Here it is shown how the biaxial strain in the (100) plane can be found at which the band gap of TiO2 (P4_2/mnm) equals 4.06 eV to within 0.01 eV. Each run is a calculation with PBE0 in VASP. For the relaxation of the crystal structures, which was done before these calculations, PBE had been used. For this question, the settings at which runs can be carried out are -3, -1.5, 0, +1.5 and +3 %, and no others.

At 0 %, the first run gives 4.09 eV. Since the value is too high and the right direction is not yet known, a second run is made at -3 %. This gives 4.27 eV.

The last step was in the wrong direction. For this reason the next calculation is made at +1.5 %, on the other side, and 4.06 eV is found. The difference from the target, 4.06 eV, is now within the tolerance, so the search can be ended.